The goal is to find, among 14 crystals of four elements, one with an effective hole mass of 1.14 mₑ ± 0.10 mₑ. Each candidate is calculated with PBE in SIESTA. Structures come from an earlier relaxation with PBEsol. The minimum direct gap of each candidate is known from earlier calculations:

```
candidate   structure  minimum direct gap (eV)
AlGa2BN4        P-42m                     3.02
LuGa2InO6       P-3m1                     1.84
NaLiB2Br8        Amm2                     4.66
LuAlGa2O6          R3                     3.32
LuTaSi2O8       I-4m2                     3.70
AlGa2In3N6       P31m                     0.68
AlGaIn2O6       P-6m2                     2.18
Ti2SnPbO6      P4/mmm                     1.03
Sc2CuAgCl8        P-4                     2.40
AlGa3In2N6       P31m                     1.37
Zn2Al2CdO6        R3m                     0.69
Ba2TaAlO6       Fm-3m                     3.59
LaNbPb2O6       Fm-3m                     1.66
Be3CdSe2S2        R3m                     1.37
```

Previous results for crystals of four elements show minimum direct gap and effective hole mass rising together in most cases, with a larger minimum direct gap usually paired with a larger effective hole mass. This guides the selection.

The search begins with AlGaIn2O6, whose effective hole mass is 1.79 mₑ. The result is above the target. We move to a smaller minimum direct gap and try LuGa2InO6 (1.84 eV), which gives 2.43 mₑ. The result for LuGa2InO6 moved away from the target, against the rule of thumb, so the minimum direct gap is not all that counts. Since the value is too high, we choose Zn2Al2CdO6, whose minimum direct gap is smaller at 0.69 eV. The result is 1.18 mₑ. This crystal matches the target of 1.14 mₑ, and the search ends after three runs.